## Selecting among films that contain strontium by surface energy

The search covers 12 films that contain strontium and stops at one whose surface energy is 0.407 J/m², within 0.030 J/m². Calculations use SevenNet-l3i5 in SevenNet, one candidate per run.

The table below collects the mean nearest-neighbour distance of all candidates, as obtained in earlier calculations.

\begin{tabular}{lrrr}
\hline
candidate & crystal structure & film & mean nearest-neighbour distance (Å) \\
\hline
SrCu2Ge2(100) & I4/mmm & 6.3 Å & 2.597 \\
Sr3As4(010) & Fdd2 & 8.9 Å & 2.781 \\
SrCa4S5(11-20) & R-3m & 8.1 Å & 2.744 \\
SrZnAlSi2(11-20) & P3m1 & 4.2 Å & 2.595 \\
Sr2TiSnO6(100) & P4/mbm & 8.5 Å & 2.055 \\
SrFe2As2(101) & I4/mmm & 11.1 Å & 2.477 \\
Na5SrCaP3(100) & I-4m2 & 9.9 Å & 2.941 \\
Sr2ZrHfO6(100) & I4/m & 8.7 Å & 2.133 \\
Sr2AgO4(001) & I4/mmm & 6.2 Å & 2.251 \\
BaSrO2(110) & P4/mmm & 8.2 Å & 2.610 \\
Sr2NF(001) & Fd-3m & 5.3 Å & 2.523 \\
Sr2ZrTiO6(100) & I4/m & 11.2 Å & 2.065 \\
\hline
\end{tabular}

The choice of candidate follows a trend from earlier results for films that contain strontium: where the mean nearest-neighbour distance is larger, the surface energy is mostly lower. First calculated is SrCu2Ge2(100). Its surface energy comes out as 0.790 J/m². Since the value is above the target, a crystal with a larger mean nearest-neighbour distance is chosen next. This is Na5SrCaP3(100), at 2.941 Å, and it gives 0.295 J/m². A straight line through the last two results puts the target at a mean nearest-neighbour distance of about 2.863 Å. Of the remaining candidates, Sr3As4(010) comes nearest, at 2.781 Å, and gives 0.435 J/m². That is within the tolerance, which ends the search with this crystal.